**Crystals of space group Amm2: selection by density**

Among 16 crystals of space group Amm2, we look for one with a density of 6.9 g/cm³ ± 0.2 g/cm³. Candidates are calculated one by one with SevenNet-l3i5 in SevenNet 0.13.0.

The table lists the known mean atomic mass of each candidate.

| candidate | mean atomic mass (u) |
|---|---|
| Mg2ZrTiO6 | 28 |
| Zr2HfTiN2 | 73 |
| CaHf2PbO6 | 70 |
| TaWMoAs3 | 114 |
| Mn3Fe2RuAs3 | 67 |
| SnPbSO2 | 78 |
| Ge7C | 65 |
| Cr3Rh5 | 84 |
| La3ScO6 | 56 |
| TaVSi4 | 57 |
| LaDyNi2C4 | 58 |
| Al2Co3Ni | 48 |
| V7WCN5 | 44 |
| SrCaTi2O6 | 32 |
| Zn3CdS2O2 | 51 |
| KLuSn2O6 | 55 |

The choice uses a trend from earlier results for crystals of space group Amm2: where the mean atomic mass is higher, the density is mostly higher. For KLuSn2O6, the first candidate, the density is 6.6 g/cm³. Too low, so next a crystal with a higher mean atomic mass: LaDyNi2C4, at 58 u. It gives 7.4 g/cm³. The value exceeds the target, so the choice moves to a lower mean atomic mass. La3ScO6 (56 u) gives 5.8 g/cm³. To raise the result, the next crystal has a higher mean atomic mass: TaVSi4, 57 u, giving 6.8 g/cm³. That is the crystal we were looking for, found after four runs.